### Matching a specified mean nearest-neighbour distance among crystals of two elements

This search determines which of 13 crystals of two elements reaches a mean nearest-neighbour distance of 1.835 Å within 0.030 Å. The mean nearest-neighbour distance is obtained with PET-OMat-S in UPET 0.3.1, for one candidate per run. Known values of mean atomic mass for all candidates:

| candidate | structure | mean atomic mass (u) |
|---|---|---|
| Al2Ni3 | P4/mmm | 46 |
| Zr3Mn | P4/mmm | 82 |
| CoGe | CsCl type | 66 |
| VAg3 | P4/mmm | 94 |
| Re7W | Pmmm | 186 |
| FeCo | P4/mmm | 57 |
| Si9C | R3m | 26 |
| AlF3 | R-3c | 21 |
| TiSi2 | Immm | 35 |
| Cd7Pd3 | Im-3m | 111 |
| Al3In | Cmmm | 49 |
| AlP | rock salt | 29 |
| VP | NiAs type | 41 |

Earlier results for crystals of two elements show that those with a higher mean atomic mass mostly have a larger mean nearest-neighbour distance. This guides the choice of candidates.

For VP, the first crystal calculated, the mean nearest-neighbour distance comes out as 2.391 Å. Since the value exceeds the target, the search moves to a lower mean atomic mass. AlF3, at 21 u, gives 1.823 Å. This crystal is the one sought, and the search ends.